# Biaxial strain in the (0001) plane required for a target density in Nb2AlC (P6_3/mmc)

At which biaxial strain in the (0001) plane does the density of Nb2AlC (P6_3/mmc) reach 6.256 g/cm³, within 0.010 g/cm³? This is answered with PBE calculations in Quantum ESPRESSO. The available settings are limited to -1.5, -0.75, 0, +0.75 and +1.5 %.

The first run, at 0 %, gives 6.374 g/cm³. The result so far is too high, and stretching a crystal usually lowers its density. This points to +1.5 %, which gives 6.261 g/cm³. The target was 6.256 g/cm³. This result is within tolerance, and the search stops here.